The question is which biaxial strain in the (0001) plane gives AlGa2InO6 (R3) a minimum direct gap of 3.048 eV, allowing a deviation of 0.005 eV. I answer it with VASP 6.6.1, at the PBEsol level. Calculations can be done at -4.5, -3, -1.5 and 0 % and at no other settings.

At 0 % the result is 2.841 eV. I began at an extreme setting, and the value came out too low. That leaves the settings on a single side, and of these I take -3 % next. The result is 3.046 eV. The result falls inside the tolerance, and I stop the search at this point.